For GdScO3 (Pnma), I searched for the strain along [100] under uniaxial stress that gives a uniaxial stress of 6.41 GPa within 0.70 GPa, using calculations with PBE in VASP. I could only run the calculations at -3, -1.5, +1.5 and +3 %.

For a starting point I chose -1.5 %. This gave -3.46 GPa. The value so far was too low. Since more stretching needs more tensile stress, I moved to +3 %, which gave 6.68 GPa. That is close enough to the target of 6.41 GPa, and the search ended after two runs. From an interpolation between the runs, 6.41 GPa itself would be reached at about +2.88 %.